### Finding the pressure that gives ZrTiPd2Sn2 (P-4m2) a chosen volume per atom

For ZrTiPd2Sn2 (P-4m2), what pressure gives a volume per atom of 19.7 Å³ within 0.1 Å³? Calculations with r2SCAN, done in VASP, will tell us. Runs were not possible at arbitrary settings. We could use 0, 2, 4 and 6 GPa and no others.

A first run at 0 GPa returns 20.6 Å³. The result so far is too high. Since pressure lowers the volume per atom, the next setting should lie on the side that corrects this, so we ran 4 GPa, which gave 20.0 Å³. From a linear estimate based on the last two runs, about 6.0 GPa should reach the target. The closest setting available is 6 GPa, giving 19.7 Å³. The value is within the tolerance, which completes the search after three runs.